## Selecting from crystals that contain gallium by bulk modulus

Among 12 crystals that contain gallium, which one has a bulk modulus of 37.26 GPa, within 0.50 GPa? To answer this, we calculate the bulk modulus with r2SCAN+D3(BJ) in GPAW 26.7.0, one candidate after another.

For each candidate, the formation energy has already been calculated. We collect these values here.

```
candidate   structure  formation energy (eV/atom)
AlGaIn2Te4       P3m1                       -0.43
GaInS2          P-6m2                       -0.78
Ga4TeSe2S          Cm                       -0.63
GaS               R3m                       -0.84
GaAlP2          P-4m2                       -0.62
GaIn3Se4         P3m1                       -0.66
Ga4TeSe3           Pm                       -0.61
GaIn3Te4         P3m1                       -0.43
Ga4Se3S            Cm                       -0.72
GaSe              R3m                       -0.69
Ga4Te3Se           Pm                       -0.48
Ga2TeSe        P6_3mc                       -0.53
```

We draw on earlier results for crystals that contain gallium. In these, a higher formation energy usually comes with a lower bulk modulus. The search is guided accordingly.

First, AlGaIn2Te4 is calculated. Its bulk modulus is 23.92 GPa. This is too low. The next candidate should have a lower formation energy. We take Ga4Te3Se, with a formation energy of -0.48 eV/atom. It gives 26.97 GPa. Drawing a straight line through the last two points, we expect the target at a formation energy of roughly -0.65 eV/atom. We take GaIn3Se4 (-0.66 eV/atom), the nearest remaining. The result is 27.63 GPa. Too low. We move to a lower formation energy and select Ga4Se3S, with -0.72 eV/atom. There the value is 32.22 GPa. A straight line through the last two results puts the target at a formation energy of about -0.79 eV/atom. Of the remaining candidates, GaInS2 comes nearest, at -0.78 eV/atom. It gives 34.16 GPa. The result lies below the target. We therefore turn to a crystal with a lower formation energy: GaS, at -0.84 eV/atom. Its value is 37.09 GPa. The search is complete after six runs. This is the crystal sought.